At which biaxial strain in the (010) plane does the density of Sn5TeSe2S2 (Imm2) come to 5.88 g/cm³, within 0.02 g/cm³? The question is addressed by calculations with PBEsol, carried out in VASP. Runs can be carried out at -1.5, -0.75, 0, +0.75 and +1.5 %, and at no other settings.

A first calculation is made at -1.5 % and gives 6.14 g/cm³. As the result is too high and stretching a crystal usually lowers its density, the search moves to 0 %. That run gives 5.97 g/cm³. A straight line through the last two runs reaches the target at about +0.79 %. The nearest available setting is +0.75 %, which gives 5.89 g/cm³. With this value inside the tolerance, no further runs are needed.